**Searching crystals that contain indium for a wanted elastic constant C13**

The question is which of 12 crystals that contain indium has an elastic constant C13 of 82.3 GPa, within 2.0 GPa. The elastic constant C13 is calculated with MACE-MPA-0 in MACE, one candidate at a time. Previous calculations provide the mean nearest-neighbour distance for all candidates, as follows:

```
candidate   structure  mean nearest-neighbour distance (Å)
InCuO2           R-3m                                 1.95
Y2GaInO6           R3                                 2.10
InCd2AsO2      I4/mmm                                 2.35
In2CO          P4/mmm                                 2.31
In5SbAs4          R3m                                 2.70
YGa2InO6        P-3m1                                 2.01
La2GaInNi8      P-6m2                                 2.54
Ga2In3N5         R-3m                                 2.25
InAg6Sn         P-6m2                                 2.98
ZnIn2SnO6          R3                                 2.08
GaInCo2Cu2      P-6m2                                 2.44
Ga2InAsN2        P3m1                                 2.11
```

The choice of candidates rests on earlier results for crystals that contain indium: those with a larger mean nearest-neighbour distance mostly have a lower elastic constant C13. First candidate: InAg6Sn, giving 48.7 GPa. Since the value is too low, the next choice is La2GaInNi8, whose mean nearest-neighbour distance is smaller at 2.54 Å. The result is 83.3 GPa. This crystal is the one being sought, so the search ends after two runs.